Crystals that contain scandium: selection by maximum zone-centre phonon frequency without LO shift

This section searches 11 crystals that contain scandium for one with a maximum zone-centre phonon frequency without LO shift of 227.98 cm⁻¹ to within 20.00 cm⁻¹, calculating the maximum zone-centre phonon frequency without LO shift of each candidate in turn with SevenNet-l3i5+D3(BJ) in SevenNet.

Earlier calculations give the following values of the mean nearest-neighbour distance for the candidates.

| candidate | structure | mean nearest-neighbour distance (Å) |
|---|---|---|
| ScNbO4 | P-4m2 | 2.025 |
| ScInO3 | R-3 | 2.085 |
| ScPdP | half-Heusler | 2.611 |
| LaScF6 | P-3m1 | 2.221 |
| YSc4N5 | C2/m | 2.220 |
| MgSc2HfO6 | Imm2 | 2.009 |
| LiScH2F2 | R3m | 2.059 |
| Sr2ScNbO6 | C2/c | 2.137 |
| La2ScAlO6 | P4/mmm | 2.073 |
| ScPdSb | half-Heusler | 2.725 |
| ScBe2N2Cl | P-6m2 | 1.913 |

For crystals that contain scandium, earlier results indicate that the maximum zone-centre phonon frequency without LO shift is mostly lower when the mean nearest-neighbour distance is larger. This is used to select candidates.

Run 1: LaScF6, maximum zone-centre phonon frequency without LO shift 578.45 cm⁻¹.

The value is above the target. The next candidate, ScPdP, has a larger mean nearest-neighbour distance (2.611 Å) and gives 221.63 cm⁻¹.

This meets the target within the tolerance, and the search among the crystals ends here.